### Which value of the pressure brings NbW (Cmmm) to the wanted lattice parameter c

To see where the lattice parameter c of NbW (Cmmm) comes to 4.62 Å within 0.01 Å, I varied the pressure and calculated each case with PET-OMat-S in UPET. I can't choose the setting freely. The runs can be done at 0, 3, 6, 9 and 12 GPa and at no other values.

At 9 GPa, the first result was 4.56 Å. The last result was too low, and since pressure usually shortens the lattice parameters, 3 GPa was the sensible next setting. That run gave 4.60 Å. A straight line through the last two runs reaches the target at about 0.0 GPa. The nearest setting I could use was 0 GPa, and it gave 4.62 Å. This is close enough to 4.62 Å, and the search ended with that run.